## Reaching a set density in Sc3In2N5 (Immm) by adjusting the share of Sc replaced by Y

Which share of Sc replaced by Y brings the density of Sc3In2N5 (Immm) to 6.323 g/cm³, give or take 0.050 g/cm³? The answer comes from MACE-MPA-0 calculations in MACE. Results are available for 0, 33.3, 66.7 and 100 %, and nowhere in between.

The search opens with a run at 0 %, which gives 5.973 g/cm³. A first run at the edge of the range gave a value that was too low. Because settings remain on one side only, 66.7 % is tried next. It gives 6.454 g/cm³.

By a linear estimate from the last two runs, the target lies at about 49 %. Running at 33.3 %, the nearest available setting, gives 6.222 g/cm³. The search ends without a match. Results for the neighbouring settings 33.3 % and 66.7 % enclose the target of 6.323 g/cm³, yet both fall outside the tolerance. Of the two, 33.3 % comes closest, at 6.222 g/cm³. Linear interpolation places the target at about 48 %.